Candidates among films that contain lutetium with a prescribed ionisation energy

A crystal with an ionisation energy of 6.783 eV, to within 0.100 eV, is to be found among 10 films that contain lutetium. Each candidate is calculated in turn with PBE in Quantum ESPRESSO. The mean nearest-neighbour distance of each candidate, known from earlier calculations, is listed in the following table.

\begin{tabular}{lrrr}
\hline
candidate & crystal structure & film & mean nearest-neighbour distance (Å) \\
\hline
LuScO3(001) & C2/m & 17.6 Å & 2.1085 \\
Lu2Sc3N5(010) & Immm & 6.9 Å & 2.2363 \\
LuN(110) & rock salt & 10.1 Å & 2.2123 \\
NaLuO2(001) & I4\_1/amd & 7.5 Å & 2.1847 \\
LuYV2O8(100) & I-4m2 & 3.6 Å & 1.8045 \\
Lu2Sc2SeO5(001) & – & 12 Å, Se at the surface & 2.1729 \\
LuTaO4(001) & P2/c & 5.2 Å & 1.9087 \\
Lu2Sc2SO5(001) & – & 12 Å, S at the surface & 2.1587 \\
LuNbO4(001) & P2/c & 7.8 Å & 1.9350 \\
LaLuO3(11-20) & P3m1 & 7.5 Å & 2.1657 \\
\hline
\end{tabular}

Among films that contain lutetium, a larger mean nearest-neighbour distance has mostly been found together with a lower ionisation energy in earlier results, and the selection was guided accordingly. LaLuO3(11-20) is calculated first. An ionisation energy of 4.181 eV is obtained. With the result too low, LuTaO4(001) is taken next, as its mean nearest-neighbour distance of 1.9087 Å is smaller. It gives 6.756 eV. The target of 6.783 eV is matched within the tolerance by this crystal, and the search was closed after two runs.